# Screening crystals that contain tellurium for a target Young's modulus

We sought which of 10 crystals that contain tellurium has a Young's modulus of 43.8 GPa, within 1.0 GPa, calculating the Young's modulus one candidate at a time with r2SCAN in GPAW. Table entries below give the volume per atom of each candidate as known from earlier calculations.

```
candidate      structure  volume per atom (Å³)
Mg3ZnTeSe2S         Amm2                  26.1
ZnCd3Te3S           Amm2                  30.7
ZnCdTeSe            Pmm2                  28.4
Cd4TeSeS2           P3m1                  28.4
Zn2HgTe2S           P3m1                  27.5
Rh3Pb2Te2           R-3m                  22.1
ZnTe              P6_422                  25.7
CdTe         zinc blende                  35.0
GaAuTe2            I-42d                  30.0
ZnCdHgTe3           P3m1                  32.9
```

In earlier results for crystals that contain tellurium, crystals with a larger volume per atom mostly had a lower Young's modulus, which guides the selection here.

A first calculation for ZnCdTeSe gives 52.6 GPa.

The value lies above the target, and the next candidate, GaAuTe2, has a larger volume per atom of 30.0 Å³. It yields 56.6 GPa.

The value for GaAuTe2 departs further from the target, against the expected trend, so the volume per atom is evidently not the only factor. Being too high, this led us to a candidate with a larger volume per atom, namely ZnCdHgTe3 (32.9 Å³), for which the calculation gives 44.0 GPa.

With this result, the search has found the crystal it was looking for, after three runs.